Target: mean nearest-neighbour distance of SrO (rock salt) at 2.710 Å ± 0.010 Å. Variable: share of Sr replaced by Ba. Method PBEsol, program Quantum ESPRESSO 7.5. Runs are available only at 0, 25, 50, 75 and 100 %.

First run at 100 % gives 2.756 Å. Result of the first run is above the target. That run already sat at the limit of the range, so the search can only move one way. 75 % gives 2.715 Å. The result is close enough to 2.710 Å. Search ends.